## Choice of share of Li replaced by Na for a target maximum zone-centre vibration frequency in Li2S (antifluorite)

Problem: at which share of Li replaced by Na does the maximum zone-centre vibration frequency of Li2S (antifluorite) reach 351.7 cm⁻¹, within 10.0 cm⁻¹? Calculations with PET-OMAD-S in UPET answer this. Admissible settings: 0, 25, 50, 87.5 and 100 %. No intermediate values can be computed.

A first calculation at 87.5 % returns 277.0 cm⁻¹.
Since the value is below the target and one run gives no direction, the next run is at 100 %. The result is 237.0 cm⁻¹.
Fitting a straight line to the last two runs gives roughly 64 %. The closest setting is 50 %, where the value is 350.7 cm⁻¹.
The deviation from the target 351.7 cm⁻¹ is within the tolerance. The search ends here.

The complete sequence of runs is given in the following table.

| share replaced (%) | max. vibration at Γ (cm⁻¹) |
|---|---|
| 87.5 | 277.0 |
| 100 | 237.0 |
| 50 | 350.7 |